### A target volume per atom among crystals that contain zinc

Calculations with PET-OMat-S in UPET are used to find which of 12 crystals that contain zinc has a volume per atom of 23.3 Å³. Candidates are taken one by one, and a deviation of up to 0.6 Å³ is accepted.

The mean atomic mass is already known for every candidate:

| candidate | mean atomic mass (u) |
|---|---|
| ZnCd3SeS3 (Imm2) | 72.22 |
| ScZnNi (Cmcm) | 56.34 |
| Mg4ZnTe3S2 (R3m) | 60.95 |
| MgZnSiGeN4 (P1) | 30.80 |
| Zn2HgTe2Se (I-4m2) | 110.92 |
| Zn4Se3S (P4/mmm) | 66.31 |
| Zn2CdHgS4 (Cm) | 71.50 |
| ZnGaInTe4 (I-4) | 108.62 |
| Cu2ZnSnSe4 (I-42m) | 78.38 |
| La2Zn3Ni2Pd2Ge3 (P-3m1) | 85.17 |
| Zn2GeSnAs4 (I-4) | 77.72 |
| Zn3Al2Pd3 (Pmm2) | 71.17 |

Previous results for crystals that contain zinc suggest a link: a higher mean atomic mass mostly comes with a larger volume per atom. The choice of candidates follows this.

1. First comes ZnCd3SeS3, with a volume per atom of 25.4 Å³.
2. Too high. The search moves to a lower mean atomic mass and takes Zn4Se3S (66.31 u). Its result is 18.8 Å³.
3. A straight line through the last two results reaches the target at a mean atomic mass near 70.34 u. Next is Zn3Al2Pd3, closest at 71.17 u, which gives 14.8 Å³.
4. This is against the rule of thumb: Zn3Al2Pd3 lies further from the target. Other factors besides the mean atomic mass matter. The search continues. Since the value is too low, Zn2CdHgS4 is chosen next for its higher mean atomic mass, 71.50 u. It gives 23.3 Å³.

This crystal meets the target, which ends the search after four runs.